Question: which of the 9 crystals of space group P-3m1 has a density of 7.401 g/cm³, within 0.200 g/cm³? The density is calculated with SevenNet-0 in SevenNet 0.13.0, one candidate at a time.

Each candidate, with its mean atomic mass, which is already known:

\begin{tabular}{lr}
\hline
candidate & mean atomic mass (u) \\
\hline
Al3Cu2 & 41.6 \\
ZrHf2C3 & 80.7 \\
Zr3CN2 & 52.3 \\
AgAuPd2Sn2 & 125.9 \\
ZnCd2Te3 & 112.2 \\
Sr3Sc2ZrO9 & 39.2 \\
ZnCu5O6 & 39.9 \\
Ba3CaNb2O9 & 52.1 \\
Sr2CaO3 & 43.9 \\
\hline
\end{tabular}

For crystals of space group P-3m1, earlier results indicate that mean atomic mass and density mostly rise together: a higher mean atomic mass usually means a higher density. The next candidate is picked on this basis. First, Al3Cu2. Result: 4.636 g/cm³. Too low, so a crystal with a higher mean atomic mass is next: ZrHf2C3, with mean atomic mass 80.7 u. It gives 10.492 g/cm³. Estimate (straight line, last two results): mean atomic mass of 60.1 u. Remaining candidate closest to it: Zr3CN2, 52.3 u. Result: 6.889 g/cm³. The search stops here with no crystal found for the target of 7.401 g/cm³. By the rule of the search and the results so far, the mean atomic mass must lie between 52.3 u and 80.7 u, but every untried candidate lies outside this range. The closest result was that of Zr3CN2, 6.889 g/cm³. Total: three runs.